**Adjusting biaxial strain in the (0001) plane to reach a given minimum direct gap in Mg3Al2O6 (R3m)**

For Mg3Al2O6 (R3m), the biaxial strain in the (0001) plane giving a minimum direct gap of 3.72 eV, within 0.01 eV, is located through PBEsol calculations in Quantum ESPRESSO. The answer must come from runs at -1.6, -0.8, 0, +0.8 and +1.6 %, since these are the only settings that can be computed.

A first calculation at 0 % yields 3.66 eV. This is too low, and one run does not show which direction raises it. A second run at -1.6 % gives 3.77 eV. A straight line through the last two runs reaches the target near -0.87 %. The nearest available setting, -0.8 %, gives 3.72 eV. That meets the target within the tolerance. The search stops here after three runs.

The table gives every run from the preceding steps, ordered as they were performed.

| strain (%) | minimum direct gap (eV) |
|---|---|
| 0 | 3.66 |
| -1.6 | 3.77 |
| -0.8 | 3.72 |